We have 11 crystals that contain scandium and want one with a band gap of 1.0 eV, allowing 0.1 eV. Calculations with PBEsol in VASP 6.6.1 are made for one candidate at a time. Below is the formation energy of each candidate, taken from earlier calculations.

```
candidate    structure  formation energy (eV/atom)
ScBN2             R-3m                      -0.431
Sc2BN3            Immm                      -0.854
YScPb           I4/mmm                      -0.508
Sc2AlAuGe2        Pmm2                      -0.612
Y3ScO6              R3                      -3.636
Sc4NiPd3Sb4      P-43m                      -1.035
YSc2B2N5          Immm                      -0.491
ScInS3        P6_3/mmc                      -1.122
ScAlIn2O6        P-6m2                      -2.467
La3ScAl4O12      Im-3m                      -3.323
BaSc2HfO6          R32                      -3.298
```

To choose the next candidate, we use a trend seen in earlier results for crystals that contain scandium: where the formation energy is higher, the band gap is mostly smaller.

First we calculate YSc2B2N5 and find 0.0 eV.

The result is below the target. We therefore try Sc4NiPd3Sb4, with a lower formation energy of -1.035 eV/atom, and obtain 0.2 eV.

The last two results, joined by a straight line, reach the target at a formation energy of roughly -3.211 eV/atom. BaSc2HfO6, with -3.298 eV/atom, is the nearest candidate left, and its result is 2.8 eV.

Too high, then, and so the next candidate should have a higher formation energy. We take ScInS3 (-1.122 eV/atom) and find 0.9 eV.

This crystal meets the requirement, which completes the search.